## Locating the pressure at which Zr2HfTiSe8 (R3m) reaches a target lattice parameter a

This section determines the pressure that gives Zr2HfTiSe8 (R3m) a lattice parameter a of 4.8583 Å, within 0.0040 Å, from PBEsol calculations in VASP 6.6.1. The available settings are limited to 0, 2, 4 and 6 GPa.

At 0 GPa, the first calculation yields 4.9061 Å. We know that pressure usually shortens the lattice parameters. As the present value is too high, the search continues with 2 GPa and obtains 4.8808 Å.

The last two runs define a straight line that meets the target at about 3.8 GPa. We therefore calculate at 4 GPa, the nearest option, which gives 4.8568 Å. The result meets the target of 4.8583 Å within the tolerance, so the search stops after three runs.

The table below lists all runs described above in the order in which we performed them.

| pressure (GPa) | a (Å) |
|---|---|
| 0 | 4.9061 |
| 2 | 4.8808 |
| 4 | 4.8568 |